I looked for the pressure at which YInMoSnS8 (I-4m2) has a density of 3.93 g/cm³, within 0.01 g/cm³. The runs used PET-MAD-S 1.6 in UPET 0.3.1. The calculations can only be done at 0, 1.5, 3 and 4.5 GPa, so those are the values to pick from.

I began with a run at 0 GPa. It came out at 3.69 g/cm³.

We are too low at this point. It is known that pressure raises the density. That points to 3 GPa, which gives 3.86 g/cm³.

A linear estimate from the last two runs puts the target near 4.2 GPa. I used 4.5 GPa, the closest setting available. The result was 3.93 g/cm³.

This lies within the tolerance of the target. The search took three runs.